## A screen of crystals of space group Fm-3m for a given effective electron mass

We look for an effective electron mass of 0.498 mₑ, within 0.020 mₑ, among 13 crystals of space group Fm-3m. Each candidate is calculated separately. The method is PBE, the program GPAW 26.7.0. Before these calculations, all structures had been relaxed with PBEsol. For each candidate, earlier calculations provide the band gap. The following table collects them.

```
candidate   band gap (eV)
ZrSnPb2O6           2.546
ScPb2BiO6           2.112
TaPb2BiO6           0.478
Ag2SeBr6            0.867
SrTi2PbO6           1.998
LaLuAl2O6           3.314
HfTiPb2O6           2.425
Ba2HfTiO6           2.476
LaYAl2O6            3.152
Cs2NaInCl6          3.200
CsLiTa2O6           2.136
LuTaGe2O6           1.182
Sr2GaSbO6           1.116
```

The band gap helps us here. In earlier results for crystals of space group Fm-3m, crystals with a larger band gap mostly also had a larger effective electron mass. Our first choice is ScPb2BiO6. The calculated effective electron mass is 0.415 mₑ. Too low. We need a larger band gap, so we take ZrSnPb2O6 (2.546 eV). It gives 0.282 mₑ. The result for ZrSnPb2O6 moved away from the target, against the rule of thumb. So the band gap is not all that counts. We continue the search. We need a higher value, so we move to a larger band gap. LaLuAl2O6 has 3.314 eV and gives 0.493 mₑ. It is within the tolerance, so the search ends with this crystal.